Using GPAW with PBEsol, we search for the thickness of a film with (001) faces that gives ZrTiO4 (P2/c) a minimum direct gap of 2.29 eV, accepting any result within 0.02 eV of this value. Runs are available at 5.1, 7.6, 10.2 and 12.7 Å and at no other setting.

We begin at 7.6 Å, where the calculation yields 2.45 eV. This value is too high, and since a single run does not show which way to go, a second run is made at 10.2 Å. It gives 2.30 eV. The target of 2.29 eV is thus met within the tolerance, which concludes the search.